We look for a crystal with a minimum direct gap of 1.91 eV, give or take 0.10 eV, among 10 crystals of three elements. The minimum direct gap is computed for one candidate after another, with r2SCAN in the unnamed plane-wave code.

From earlier calculations, the volume per atom is already known for every candidate:

```json
[
  {"candidate": "Zr4TiO10 (Immm)", "volume per atom (Å³)": 10.64},
  {"candidate": "MgCdSe2 (P3m1)", "volume per atom (Å³)": 27.58},
  {"candidate": "SrSb2O6 (P-31m)", "volume per atom (Å³)": 14.54},
  {"candidate": "HfSi2O6 (C2)", "volume per atom (Å³)": 15.22},
  {"candidate": "LiNbO3 (R-3c)", "volume per atom (Å³)": 10.62},
  {"candidate": "InCuTe2 (I-42d)", "volume per atom (Å³)": 30.32},
  {"candidate": "AlGa2As3 (P3m1)", "volume per atom (Å³)": 22.80},
  {"candidate": "Al2BiAs (P-4m2)", "volume per atom (Å³)": 27.20},
  {"candidate": "AlGa3P4 (P3m1)", "volume per atom (Å³)": 20.34},
  {"candidate": "Ca2SnO4 (Imma)", "volume per atom (Å³)": 14.63}
]
```

In earlier results for crystals of three elements, the ones whose volume per atom is larger mostly have a minimum direct gap that is smaller, so the volume per atom is a useful guide here.

First up is Zr4TiO10, with a minimum direct gap of 2.28 eV.

The value lies above the target, and SrSb2O6, whose volume per atom of 14.54 Å³ is larger, is tried next. The result is 4.02 eV.

The step to SrSb2O6 went against expectations and away from the target. The volume per atom alone does not decide the outcome, and we continue from here. Being too high, this points towards a larger volume per atom. The candidate AlGa2As3, with a volume per atom of 22.80 Å³, gives 1.25 eV.

A linear estimate based on the last two results gives a volume per atom of roughly 20.83 Å³. Among those left, AlGa3P4 is closest at 20.34 Å³. Its result is 1.89 eV.

This is the crystal we were looking for, so the search stops here.